## Finding the strain along [010] under uniaxial stress at which GaInO3 (Cm) attains a chosen density

At what strain along [010] under uniaxial stress does GaInO3 (Cm) reach a density of 6.49 g/cm³, within 0.01 g/cm³? I addressed this with a series of PET-OMAD-S calculations in UPET 0.3.1. Calculations can be carried out only at the following settings: -3, -1.5, 0, +1.5 and +3 %.

My first run used 0 % and gave a value of 6.44 g/cm³. Given that stretching a crystal usually lowers its density, and that the value so far was too low, the appropriate next setting was -3 %. At this setting I found 6.54 g/cm³. The last two runs, joined by a straight line, point to about -1.5 %. At -1.5 %, the closest available setting, I obtained 6.49 g/cm³. This lies within the tolerance around the target of 6.49 g/cm³, so I ended the search after three runs.